At what share of Pt replaced by Pd does the lattice parameter a of CoNiPt2 (Cmmm) come to 5.4007 Å, within 0.0003 Å? To find out, we ran PET-OMat-S calculations in UPET 0.3.1 at several settings. The settings open to us are 0, 25, 50, 75 and 100 %, and no runs are possible in between.

A first run at 0 % comes out at 5.4014 Å. The first run used the setting at the very end of the range, and its result came out too high. That leaves only the settings on one side of it, so the next run used 25 %, which gave 5.4007 Å. That is close enough to the target of 5.4007 Å, and no further runs are needed.